**Si (diamond): share of Si replaced by Ge for a specified Young's modulus**

At which share of Si replaced by Ge does Si (diamond) have a Young's modulus of 99.9 GPa, within 2.0 GPa? This is determined with PET-OMat-S calculations in UPET. Only the following settings are available for runs: 0, 12.5, 50, 75 and 100 %.

The search begins at 50 %, with a result of 128.4 GPa.
The result exceeds the target. A second run at 12.5 %, to find the direction, gives 143.0 GPa.
Moving to the other side, a run at 75 % yields 115.6 GPa.
The last step went the right way but not far enough. The next run, at 100 %, gives 100.6 GPa.
This is close enough to 99.9 GPa. The search is complete.

All runs are collected in the following table in the order of execution.

```
share replaced (%)  Young's modulus (GPa)
50                                  128.4
12.5                                143.0
75                                  115.6
100                                 100.6
```